At which biaxial strain in the (0001) plane does the density of KCrS2 (R-3m) reach 3.27 g/cm³, within 0.01 g/cm³? We answer this with SevenNet-0 calculations in SevenNet 0.13.0. Runs can be performed at -3.6, -2.4, -1.2 and 0 %, but not at any intermediate setting.

We start at −1.2 %, which gives 3.16 g/cm³. The result so far is too low. Since stretching a crystal usually lowers its density, we move to −3.6 %, which gives 3.27 g/cm³. This is within the tolerance, so the search ends here after two runs.